For MgO (rock salt), the biaxial strain in the (110) plane is to be found at which the volume per atom comes to 9.89 Å³ ± 0.03 Å³. Each setting is calculated with BEEF-vdW in VASP 6.6.1. Within this protocol, a run can be made at each of 0, +1.2, +2.4 and +3.6 %, and at no setting outside this list.

A first calculation at 0 % returns 9.68 Å³. The present result is too low, and stretching a crystal usually gives it more volume. This points to +1.2 % as the next setting. There the value comes out at 9.87 Å³. The deviation from the target is now within the tolerance. The search therefore ends after two runs.